### Finding the biaxial strain in the (100) plane at which Cd3HgSe4 (Pm) has the desired volume per atom

Calculations with r2SCAN, run in VASP 6.6.1, are used to find the biaxial strain in the (100) plane that gives Cd3HgSe4 (Pm) a volume per atom of 28.73 Å³ within 0.06 Å³. Only the settings -3.6, -2.4, -1.2 and 0 % are available for runs.

The initial run at 0 % gives a value of 29.13 Å³. The value obtained is too high. Physically, stretching a crystal usually gives it more volume. The search accordingly proceeds to -2.4 %, with a result of 28.35 Å³.

Drawing a straight line through the last two results places the target at about -1.2 %. The run is made at -1.2 %, the nearest setting, and gives 28.74 Å³. The result lies within the tolerance of the target value, so the search is complete after three runs.